We have been determining, by calculation with PBEsol in VASP, which pressure gives ScNbO4 (P-4m2) a mean nearest-neighbour distance of 1.9998 Å to within 0.0004 Å. The calculations could only be carried out at 0, 3, 6 and 9 GPa, so the answer has to be read from these settings.

We began at 0 GPa and obtained 2.0056 Å. The value obtained so far was too high, and since pressure usually brings the atoms closer together, the search moved to 3 GPa, which gave 2.0027 Å. A linear estimate from the latest two points places the target at roughly 6.0 GPa, and the run at the nearest setting, 6 GPa, returned 1.9999 Å. This lies within the tolerance, so the search ended here after three runs.